## Search over share of Se replaced by O for a wanted Poisson's ratio of ZnSe (zinc blende)

What share of Se replaced by O brings the Poisson's ratio of ZnSe (zinc blende) to 0.378, within 0.003? This was settled by calculations with PBEsol, using VASP 6.6.1. No runs can be made at settings other than 0, 25, 50, 75 and 100 %.

The first run, at 25 %, gave 0.334. Too low a value was obtained, and one run does not show which way to go. A second run at 75 % gave 0.366. A straight line through the last two runs reaches the target at about 94 %. The nearest available setting, 100 %, was run next and gave 0.377. The search was finished after three runs: at 100 %, 0.377 was obtained, which meets the target of 0.378.